## Setting the pressure to get the target mean nearest-neighbour distance for CrCuIN (R3m)

My goal was a mean nearest-neighbour distance of 2.1056 Å for CrCuIN (R3m), within 0.0010 Å, by adjusting the pressure. I did the calculations in VASP 6.6.1 at the rev-vdW-DF2 level. Of all the settings, only 0, 1, 2 and 4 GPa are open to me for runs.

My first run, at 0 GPa, gave 2.1268 Å.

The last result was too high, and since pressure usually brings the atoms closer together, 1 GPa was the sensible next setting. That run gave 2.1212 Å.

A straight line through the last two runs reaches the target at about 3.8 GPa. The nearest setting I could use was 4 GPa, and it gave 2.1061 Å.

This is close enough to 2.1056 Å, and the search ended with that run.